# Finding the share of F replaced by O that gives MgF2 (rutile) a chosen lattice parameter c

For MgF2 (rutile), we search for the share of F replaced by O that brings the lattice parameter c to 3.054 Å, allowing a deviation of 0.001 Å. All runs use HSE06 in the unnamed plane-wave code. Only the following settings are available for runs: 0, 3.12, 6.25 and 12.5 %.

At 3.12 %, the starting point, the result is 3.057 Å. We are above the target and do not yet know in which direction the value falls, so a second run is made at 6.25 %. It yields 3.058 Å. That step led away from the target, so we go to the other side, to 0 %, and find 3.054 Å. We have reached the target of 3.054 Å within the tolerance, which ends the search.